**Crystals of space group P3m1 screened for a given Young's modulus**

Sought is a crystal among 14 crystals of space group P3m1 whose Young's modulus is 45.14 GPa (within 3.00 GPa). Candidates are calculated one after the other with MACE-MPA-0+D3(BJ), using MACE. For reference, mean nearest-neighbour distance is listed below for all candidates, taken from calculations made earlier.

| candidate | mean nearest-neighbour distance (Å) |
|---|---|
| AlGaPN | 2.028 |
| LaYS3 | 2.776 |
| Ga4Se3S | 2.428 |
| WMoSe3S | 2.494 |
| Hg3SeS2 | 2.583 |
| MgZnCd2O4 | 2.051 |
| Sn5SeS9 | 2.585 |
| BiSb5Se6 | 2.855 |
| ScGaIn2As4 | 2.578 |
| Zn3Cd2HgSe6 | 2.534 |
| AlIn3Bi4 | 2.846 |
| GaIn3S4 | 2.492 |
| YScInN3 | 2.321 |
| CdHgTeSe | 2.710 |

The candidates were chosen with the help of a trend seen in earlier results for crystals of space group P3m1: where the mean nearest-neighbour distance is larger, the Young's modulus is mostly lower.

The first candidate is YScInN3, for which 264.42 GPa is obtained.

Since the value is too high, a larger mean nearest-neighbour distance is looked for. BiSb5Se6 (2.855 Å) is chosen and gives 45.87 GPa.

This crystal matches the target of 45.14 GPa within the tolerance and is taken as the result of the search.